**Adjusting the pressure to set the minimum direct gap of CO2 (rutile)**

We seek the pressure at which CO2 (rutile) has a minimum direct gap of 12.352 eV, to within 0.004 eV, and determine it with DD-r2SCANH calculations in the unnamed code. The structures used here are not relaxed with the present method but had been relaxed earlier with HSE06+D3. We are restricted to the settings 0, 0.5, 1, 1.5 and 2 GPa, since these are the only ones for which calculations can be run.

Starting at 0 GPa, we find 12.390 eV. The first run used a setting at one end of the available range, and its value came out too high. Only the settings on one side of it therefore remain, and the next is 0.5 GPa, which gives 12.352 eV. This is close enough to the target, and no further run is needed.